## What strain along [001] under uniaxial stress brings HfPtS4 (P2/m) to the wanted density

At which strain along [001] under uniaxial stress does the density of HfPtS4 (P2/m) reach 7.157 g/cm³, within 0.009 g/cm³? Calculations with MACE-MPA-0+D3(BJ) in MACE 0.3.16 answer this. The available settings are -4.5, -3, -1.5 and 0 %, and no other values can be run.

We start at 0 %. The result is 6.969 g/cm³. It is known that stretching a crystal usually lowers its density. Since the value so far is too low, this points the search toward -1.5 %, and that setting gives 7.026 g/cm³. The linear estimate from the last two runs is about -4.9 %. The closest setting we can use is -4.5 %, and there the result is 7.155 g/cm³. No more runs are needed, since this result is within the tolerance of the target.